Finding the biaxial strain in the (001) plane at which GeO2 (rutile) reaches a target band gap

The task is to tune the biaxial strain in the (001) plane for GeO2 (rutile) until its band gap is 3.602 eV, give or take 0.020 eV. Each run is a G0W0@PBE calculation in VASP 6.6.1. Before these calculations, the structures had been relaxed with PBEsol. The setting is limited to a fixed set. It can take -1.6, -0.8, 0, +0.8 and +1.6 %, and nothing in between.

First run: -1.6 %. Result: 3.844 eV. The first run used the setting at one end of the range, and its value came out too high. Only settings on one side remain, so -0.8 % is next. It gives 3.724 eV. A straight line through the last two runs reaches the target at about +0.01 %. The nearest available setting is 0 %. It gives 3.613 eV. The result lies within the tolerance, so the search is over.